We look for the biaxial strain in the (001) plane at which Mn3In2Re3C2 (P-4m2) has a mean nearest-neighbour distance of 2.155 Å. A difference of 0.002 Å is allowed. The runs use PBEsol in the unnamed code. The available settings are -4.5, -3, -1.5 and 0 %. Runs at any other setting are not possible.

At -3 %, the first run gives 2.134 Å. From physics we know that stretching a crystal usually moves its atoms apart. The current value is too low, so we move to -1.5 %. The result is 2.147 Å.

A straight line through the last two runs reaches the target at about -0.6 %. The nearest available setting is 0 %. It gives 2.155 Å. This is close enough to 2.155 Å. The search ends after three runs.